Which of the crystals of space group P6_3mc that contain carbon has the wanted Debye temperature

The task is to find, among 8 crystals of space group P6_3mc that contain carbon, one with a Debye temperature of 481 K within 6 K. Each candidate is calculated in turn with PET-OMAD-S in UPET. Given data: the volume per atom of every candidate, taken from earlier calculations.

<table>
<tr><th>candidate</th><th>volume per atom (Å³)</th></tr>
<tr><td>WSiC2</td><td>11.505</td></tr>
<tr><td>TaSiC2</td><td>12.220</td></tr>
<tr><td>NbGaC2</td><td>13.341</td></tr>
<tr><td>SiC</td><td>10.349</td></tr>
<tr><td>VGaC2</td><td>11.858</td></tr>
<tr><td>TaGaC2</td><td>13.369</td></tr>
<tr><td>NbInC2</td><td>15.087</td></tr>
<tr><td>TaInC2</td><td>15.070</td></tr>
</table>

Since earlier results for crystals of space group P6_3mc that contain carbon mostly pair a larger volume per atom with a lower Debye temperature, this trend directs the search.

First comes TaGaC2. Its Debye temperature is 372 K. Since the value is too low, the search moves to a smaller volume per atom. The choice is TaSiC2 (12.220 Å³), which gives 480 K. This is the crystal that was looked for, so the search ends here.